# A survey of crystals that contain arsenic for a chosen volume per atom

Which of 13 crystals that contain arsenic has a volume per atom of 11.9 Å³, within 0.7 Å³? The volume per atom is determined for one candidate at a time with Quantum ESPRESSO using rVV10. The following table records the mean atomic mass, already known for every candidate.

| candidate | structure | mean atomic mass (u) |
|---|---|---|
| LaAs | rock salt | 106.9 |
| Ge2BiAsSe5 | P3m1 | 91.6 |
| In2AsP | P-4m2 | 83.9 |
| SnAs2H22C16Br6F2 | P-1 | 20.4 |
| MoAsBr | P-6m2 | 83.6 |
| AlAsO4 | I-4 | 27.7 |
| GaAsP2S6 | R3 | 39.9 |
| NbAs | I4_1md | 83.9 |
| SiPbAs2 | R3m | 96.3 |
| PbAs2Te2S2 | R-3m | 96.6 |
| AlAs2P | P-3m1 | 51.9 |
| AlAs | wurtzite | 51.0 |
| B2AsN | P-4m2 | 27.6 |

Since earlier results for crystals that contain arsenic show that those with a higher mean atomic mass mostly have a larger volume per atom, the mean atomic mass of each candidate offered a guide to where its volume per atom would lie.

The search starts with Ge2BiAsSe5, for which the calculation gives 26.1 Å³. Too high a result leads next to B2AsN (P-4m2), whose mean atomic mass of 27.6 u is lower, and the calculation gives 9.9 Å³. Joining the last two results by a straight line suggests a mean atomic mass near 35.5 u. The nearest remaining candidate is GaAsP2S6, with 39.9 u, for which the result is 23.2 Å³. A straight line through the last two results puts the target at a mean atomic mass of about 29.4 u. Of the remaining candidates, AlAsO4 comes nearest with 27.7 u, and it gives 16.2 Å³. In this case the search was unsuccessful. Its guiding rule and the data gathered indicate that the wanted crystal would have a mean atomic mass between 27.6 u and 27.7 u. Because no untested candidate lies within that interval, the search stopped at this point, with B2AsN (P-4m2)'s value of 9.9 Å³ as the nearest result.